Using PET-OMat-S in UPET 0.3.1, we searched for the biaxial strain in the (010) plane giving a mean nearest-neighbour distance of 2.6144 Å for ZrPtSi2 (Pmn2_1), to within 0.0020 Å. Only the settings -2.4, -1.2, 0, +1.2 and +2.4 % were accessible to the calculations.

A first run at 0 % gave 2.5872 Å. So far the value had been too low. As stretching a crystal usually moves its atoms apart, the search continued at +2.4 %, where the result was 2.6131 Å. This met the target of 2.6144 Å within the tolerance after two runs in total.